**Tuning the mean nearest-neighbour distance of Ti2Ta2NbC5 (R3m) by strain along [1-100] under uniaxial stress**

Task: find the strain along [1-100] under uniaxial stress at which the mean nearest-neighbour distance of Ti2Ta2NbC5 (R3m) reaches 2.194 Å, within 0.001 Å. Calculations with PET-OMat-S in UPET. Runs are available only at -3, -2, -1 and 0 %.

Start at 0 %. Result: 2.204 Å.

The result is too high, and stretching a crystal usually moves its atoms apart. That points to -2 %, which was run next and gives 2.185 Å.

A line through the last two results gives about -1.1 %. Nearest setting is -1 %, result 2.194 Å.

That meets the tolerance. No further runs needed.